Finding the biaxial strain in the (001) plane that gives SrSiO3 (cubic perovskite) a chosen mean nearest-neighbour distance

The mean nearest-neighbour distance of SrSiO3 (cubic perovskite) is to be brought to 1.9569 Å, within 0.0009 Å, by varying the biaxial strain in the (001) plane. Each run is an r2SCAN0 calculation in VASP 6.6.1. Runs are possible only at the following settings: -1.5, -1, -0.5 and 0 %.

A first run at -0.5 % yields 1.9632 Å.

The result so far is too high. As stretching a crystal usually moves its atoms apart, the search moves to -1 %, which yields 1.9569 Å. With 1.9569 Å, the setting -1 % meets the target of 1.9569 Å.